The task is to find, among 12 crystals of space group P2/c, a crystal whose volume per atom is 39.7 Å³ to within 1.0 Å³. Each candidate is calculated in turn with PBE+D3(BJ), using VASP 6.6.1. We can use the mean atomic mass, which is already known for all candidates, and which the table below lists.

| candidate | mean atomic mass (u) |
|---|---|
| HfVS4 | 59.61 |
| Zn2SO4 | 32.40 |
| ZrCl4 | 46.60 |
| SnCl4 | 52.10 |
| HfF4 | 50.90 |
| HfCl4 | 64.06 |
| TiBr4 | 73.50 |
| ZrI4 | 119.76 |
| HfI4 | 137.22 |
| ReCl4 | 65.60 |
| TiCl4 | 37.93 |
| ZrPtS4 | 69.09 |

Earlier results for crystals of space group P2/c show that those with a higher mean atomic mass mostly have a larger volume per atom, and we use this to guide the choice of candidates.

Our first choice is HfVS4. Its volume per atom is 18.9 Å³. Since we are below the target, the next candidate should have a higher mean atomic mass. We choose ZrI4, whose mean atomic mass is 119.76 u, and get 39.8 Å³. The search among the crystals is complete, since this one meets the target of 39.7 Å³.